**The pressure required for a target volume per atom in TaVWN3 (Amm2)**

We sought the pressure at which the volume per atom of TaVWN3 (Amm2) reaches 9.87 Å³ within 0.01 Å³, using r2SCAN calculations in VASP. Calculations are available only at the following settings: 0, 1.5, 3 and 6 GPa.

At 3 GPa, the calculation gives 9.83 Å³. Because pressure lowers the volume per atom, a value that is too low indicates on which side the target lies. The next run was therefore made at 1.5 GPa and yielded 9.87 Å³. The tolerance is thus satisfied, and the search terminates after two runs.